This search covers 13 crystals that contain gallium. The target is a maximum zone-centre phonon frequency without LO shift of 609 cm⁻¹, within 20 cm⁻¹. PET-OMat-S calculations in UPET are run for one candidate at a time.

Earlier calculations provide one bulk modulus per candidate. The table lists these values.

```
candidate           bulk modulus (GPa)
AlGa5SbAs5 (Pm)                     56
GaCuSeS (P3m1)                      62
YSc2GaN4 (I4/mmm)                  176
Mn2AlGa (Pmmm)                     125
YSc2Ga2N5 (R-3m)                   180
La2TiGaO6 (P4/mmm)                 175
Ga2PdPt (P4/mmm)                   141
RbGa6Au4 (P-6m2)                    61
AlGaInSb3 (Imm2)                    42
Sc4GaN5 (C2/m)                     192
Sc4GaN5 (R-3m)                     198
GaIn2N3 (Pm)                       131
Al2GaIn2P5 (Cm)                     71
```

Within crystals that contain gallium, the bulk moduli and maximum zone-centre phonon frequencies without LO shift from earlier results mostly rise together. A higher bulk modulus thus points to a higher maximum zone-centre phonon frequency without LO shift. This guides which candidate is tried next.

The search begins with YSc2GaN4, which gives a maximum zone-centre phonon frequency without LO shift of 508 cm⁻¹.

This is too low. A crystal with a higher bulk modulus is next: Sc4GaN5 (C2/m), with 192 GPa. It gives 603 cm⁻¹.

This crystal meets the requirement. The search ends after two runs.